Screening crystals of four elements for a target band gap

Here we search 13 crystals of four elements for a band gap of 1.44 eV, allowing 0.06 eV either way. Every calculation is a revPBE+D3(BJ) run in Quantum ESPRESSO, made for one candidate before moving on. All geometries were taken from earlier relaxations with PBE. For every candidate the mean atomic mass is known beforehand, as listed here.

| candidate | mean atomic mass (u) |
|---|---|
| CaGa2Si2O8 (P-3c1) | 28 |
| La2SbClF2 (P4mm) | 79 |
| Cd2SiSnO6 (R3) | 47 |
| AlInSbP (P3m1) | 74 |
| GaInAsP (Pmm2) | 73 |
| AlGa6Sb2As5 (Cm) | 76 |
| MgIn4CdO8 (F-43m) | 52 |
| In4SbAsP2 (R3m) | 90 |
| AlGa2In2N5 (C222_1) | 47 |
| Al3GaP2N2 (Cmc2_1) | 30 |
| GaInSbP (P3m1) | 84 |
| AlInBiP (P3m1) | 95 |
| La2SbBrF2 (P4mm) | 86 |

For crystals of four elements, earlier results indicate that the band gap is mostly smaller where the mean atomic mass is higher. We let this steer the search.

The first candidate is In4SbAsP2, whose band gap comes out at 0.00 eV.

To bring the value up, we move to MgIn4CdO8, whose mean atomic mass of 52 u is lower. Its result is 1.47 eV.

This is the crystal that meets the target of 1.44 eV, and we stop after two runs.